We want the biaxial strain in the (11-20) plane at which Si2Ge3Sn3 (P3m1) has a strain normal to the plane of 0.668 %, to within 0.060 %, and we find it with PBEsol calculations in SIESTA. The possible settings are -1, -0.5, +0.5 and +1 %. Runs at other values are not an option.

At +0.5 %, the first calculation comes out at −0.294 %. Physics gives a clear hint here, since a crystal that is stretched in a plane usually gets thinner across it. As the value so far is too low, the next step is −1 %, which yields 0.652 %. This meets the target of 0.668 % within the tolerance, so no further runs are needed. In all, the search took two runs.